## Matching a required maximum zone-centre phonon frequency without LO shift within a set of crystals of space group R3m

Among 10 crystals of space group R3m, the search looks for one with a maximum zone-centre phonon frequency without LO shift of 328 cm⁻¹, within 20 cm⁻¹. Each candidate is calculated separately with r2SCAN in the unnamed code.

The following table lists the volume per atom for each candidate, taken from earlier calculations.

| candidate | volume per atom (Å³) |
|---|---|
| HfGe2N4 | 11.206 |
| InBSbP | 21.915 |
| Al3GaInSb5 | 30.442 |
| Mg4CdSe2S3 | 24.609 |
| Ga4SbAs2P | 23.561 |
| Ga3B2As5 | 19.047 |
| In5Sb3P2 | 31.300 |
| Zn3CdSe2S2 | 22.541 |
| Si3C | 14.709 |
| In3BAs2P2 | 23.503 |

The choice of candidate follows a trend from earlier results for crystals of space group R3m: where the volume per atom is larger, the maximum zone-centre phonon frequency without LO shift is mostly lower. For In5Sb3P2, the first candidate, the result is 306 cm⁻¹. Since the value is below the target, a crystal with a smaller volume per atom is chosen next. This is Al3GaInSb5, at 30.442 Å³, and it gives 327 cm⁻¹. This crystal is the one that was looked for, and the search ends after two runs.